We look for the pressure that brings the band gap of ZrSe2 (CdI2 type) to 0.32 eV, with a tolerance of 0.01 eV. The calculations use r2SCAN+rVV10 as implemented in VASP 6.6.1. Runs are only possible at the following settings: 0, 0.5, 1 and 2 GPa.

At 0 GPa, the starting point, the result is 0.60 eV. Next came 0.5 GPa, which gave 0.52 eV. It was chosen because the first run, made at the outermost setting, had produced a value that was too high, leaving only the settings on one side.

From a linear estimate based on the last two runs, the target lies at about 1.75 GPa. Running at 2 GPa, the nearest available setting, yields 0.31 eV. With the result inside the tolerance around the target of 0.32 eV, the search is complete.